# Selecting one of the films that contain lead by electron affinity

Using VASP 6.6.1 with r2SCAN, the electron affinity is calculated for candidates from 16 films that contain lead, one at a time, until one reaches 2.911 eV within 0.050 eV. The candidates and their band gap, as obtained in earlier calculations, are tabulated below.

| candidate | crystal structure | film | band gap (eV) |
|---|---|---|---|
| SnPb2Se3(11-20) | P-3m1 | 8.6 Å | 1.06 |
| RbPb2AsBr2(11-20) | P-6m2 | 4.3 Å | 1.58 |
| Cd2Pb3Se5(010) | C2/m | 6.0 Å | 1.51 |
| Pb4TeSeS2(100) | C2/m | 14.0 Å | 1.46 |
| Pb2TeSe(001) | C2/m | 14.5 Å | 0.83 |
| Pb2SeS(100) | P4/nmm | 8.5 Å | 1.43 |
| SnPb4Te2S3(010) | I4mm | 12.5 Å | 0.64 |
| CdPbTeS(11-20) | R3m | 4.2 Å | 2.04 |
| ZnPbSeS(10-10) | P6_3mc | 6.8 Å | 2.30 |
| Mg3SnPb2Se6(010) | C2/m | 12.4 Å | 1.16 |
| Pb5Se2S3(11-20) | R-3m | 4.2 Å | 1.94 |
| PbSO3(010) | P2_1/m | 10.8 Å | 3.50 |
| SnPbTeS(100) | Pmmn | 4.4 Å | 1.02 |
| CdPbSeS(11-20) | P3m1 | 4.1 Å | 1.11 |
| MgPb2Te2Se(110) | I4mm | 6.3 Å | 1.00 |
| Pb6Te5Se(10-10) | P-3m1 | 7.8 Å | 0.83 |

Previous results show a tendency, within films that contain lead, for a larger band gap to go with a smaller electron affinity. This informs the order in which candidates are examined.

First to be calculated is Mg3SnPb2Se6(010), with an electron affinity of 3.258 eV. This is too high, so a crystal with a larger band gap comes next: RbPb2AsBr2(11-20), whose band gap is 1.58 eV. It gives 2.878 eV. With this the search is complete after two runs: this is the crystal required.